At which share of Hf replaced by Zr does the density of HfWN2 (P-6) come to 11.73 g/cm³, within 0.20 g/cm³? Calculations with PET-MAD-S 1.6, run in UPET 0.3.1, are used to find out. Runs can be carried out at 0, 33.3, 66.7 and 100 %, and nowhere in between.

At 100 %, the first calculation gives 10.69 g/cm³. With the first result too low at an end of the range, only one side of the settings was left to try. Setting 33.3 % came next and yielded 12.89 g/cm³. The last two runs, joined by a straight line, reach the target at approximately 68 %. The next run is therefore at 66.7 %, which gives 11.81 g/cm³. As this is within the tolerance around the target, the search ends.